I want to know at which biaxial strain in the (001) plane the mean nearest-neighbour distance of NiSi (Pnma) reaches 2.2790 Å, within 0.0010 Å. I answer this with r2SCAN calculations in the unnamed code. The available runs cover -1, 0, +1 and +2 % and nothing in between.

The first run, at 0 %, gives 2.2650 Å. With the value too low, I used what is known from physics: stretching a crystal usually moves its atoms apart. That pointed me to +2 %, and the run gave 2.2795 Å. With 2.2795 Å at +2 %, the target is met after two runs. An interpolation between the runs puts exactly 2.2790 Å at about +1.93 %.